### How the pressure sets the change in volume per atom of RbHgBr3 (cubic perovskite)

The aim here is to find the pressure at which RbHgBr3 (cubic perovskite) has a change in volume per atom of −8.220 %, give or take 0.300 %, using calculations with PBEsol in VASP. The calculations can only be run at a fixed set of settings, however: 1, 2, 3 and 4 GPa.

Starting at 2 GPa, we obtain −5.798 %. The result lies above the target. To learn which way to move, we need a second point, so the next run is at 1 GPa. It comes out at −3.175 %.

A straight line through the last two runs reaches the target at about 2.9 GPa. The nearest available setting is 3 GPa, which gives −8.089 %. Close enough to the target of −8.220 %, that result ends the search.